The question addressed here is what share of S replaced by Se gives MgHgS2 (P-4m2) an effective hole mass of 0.327 mₑ, allowing a deviation of 0.008 mₑ. It is answered by calculations with PBEsol+D3(BJ) in SIESTA. The setting may take the values 0, 25, 75 and 100 % and no others.

The search begins at 100 %, where the result is 0.219 mₑ.
With the first run at the outermost setting and its value too low, only settings on the opposite side are left to consider. The next run, at 25 %, gives 0.331 mₑ.
The result is within the tolerance, so no further runs are needed. The search required two runs in total.
An interpolation between the runs places the exact target of 0.327 mₑ near 27.7 %.